# Selection of a crystal from crystals that contain rhodium by its mean nearest-neighbour distance

We search among 14 crystals that contain rhodium for a crystal with a mean nearest-neighbour distance of 2.031 Å, within 0.020 Å. We calculate the mean nearest-neighbour distance for one candidate at a time with PBEsol in GPAW 26.7.0.

The table below lists the mean atomic mass, which we know in advance for all candidates.

```
candidate,structure,mean atomic mass (u)
Cu2AgRh,P3m1,84.5
LaRhSi3,I4mm,65.2
NbRh3,Cu3Au type,100.4
RhWS2O2,Cmmm,63.8
MnRh,CsCl type,78.9
CuRhAs,P-62m,80.5
RhRu3,Pmm2,101.5
Rh2Ir,Immm,132.7
RhMo,WC type,99.4
Al3NiCuRh,Amm2,51.0
MnRh2O4,spinel,46.4
HfRhSi,P-62m,103.2
AlNiRhRu,F-43m,72.4
RhSn,P2_13,110.8
```

For crystals that contain rhodium, a higher mean atomic mass mostly goes with a larger mean nearest-neighbour distance in earlier results. We use this trend to choose the next candidate.

We start with RhSn and obtain a mean nearest-neighbour distance of 2.689 Å.

The value exceeds the target. We therefore choose MnRh2O4, whose mean atomic mass is lower at 46.4 u, and obtain 2.032 Å.

With this result inside the tolerance, the search identifies this crystal and concludes after two runs.